Using SIESTA with LDA, we search for the biaxial strain in the (0001) plane giving Mo2TeSe3 (P3m1) a band gap of 0.54 eV, within 0.02 eV. The structures had been relaxed beforehand with rev-vdW-DF2. Only the settings -0.8, 0, +0.8 and +1.6 % are available for runs.

First, at +1.6 %: 0.40 eV. Because the first run already sat at one end of the range and came out too low, the search can only move to one side. With +0.8 %, the result is 0.54 eV. This lies within the tolerance of the target, so the search ends after two runs.